The question is which of 9 crystals that contain cobalt has a net spin moment per atom outside the frozen 4f shells of 0.37 μB, within 0.01 μB. We calculate the net spin moment per atom outside the frozen 4f shells with PBE in VASP, one candidate at a time. For each candidate, the volume per atom is known from previous calculations, as listed below.

| candidate | volume per atom (Å³) |
|---|---|
| Nd2Tm3In4Co2 (Pbam) | 23.7 |
| Tb4Ga16Co3 (P4/mmm) | 17.7 |
| Ho2Co6As5 (I4/mmm) | 15.1 |
| DyCoHg3 (Pm-3m) | 21.3 |
| Dy3Co6Si2 (Im-3m) | 15.0 |
| Er4Ga8Co3Sn8 (P4/mmm) | 20.5 |
| NdCo2Ge (Pnma) | 16.8 |
| Pr3Ga8CoSn2 (Pmmm) | 21.6 |
| Pr2Fe2Co3Cu2 (R-3m) | 15.7 |

Among crystals that contain cobalt, a larger volume per atom has mostly gone together with a smaller net spin moment per atom outside the frozen 4f shells in earlier results. That trend helps decide which candidate to try next.

A first run for Tb4Ga16Co3 yields 0.00 μB.

This falls short of the target. A candidate with a smaller volume per atom is needed, and Dy3Co6Si2, with a volume per atom of 15.0 Å³, gives 0.37 μB.

That matches the target of 0.37 μB within the tolerance, and the search ends after two runs.